To find the biaxial strain in the (001) plane that brings the density of Pd2Pt2Si3Ge (Pm) to 10.63 g/cm³ (within 0.01 g/cm³), I ran a series of PBEsol calculations in the unnamed code. Keep in mind that I can only compute at -2.4, -1.6, -0.8 and 0 %.

At 0 % the first calculation gives 10.48 g/cm³. At this point the value is too low. Since stretching a crystal usually lowers its density, I moved to −0.8 %, which gave 10.55 g/cm³. The straight line through the last two results hits the target around −1.71 %. The closest setting is −1.6 %, and that gives 10.63 g/cm³. That falls inside the tolerance, and the search took three runs in total.